The task is to find the pressure at which the lattice parameter a of Al2AsP (P3m1) reaches 3.899 Å, within 0.002 Å, using LDA calculations in GPAW. Only the settings 0, 0.5, 1, 1.5 and 2 GPa were available for the runs.

With the setting at 0 GPa, the first result is 3.906 Å. The value so far is too high. Since pressure usually shortens the lattice parameters, the next setting is 0.5 GPa, which gives 3.898 Å. Here the target of 3.899 Å is met within the tolerance, after two runs in total. Interpolation between the runs puts the setting for exactly 3.899 Å at about 0.438 GPa.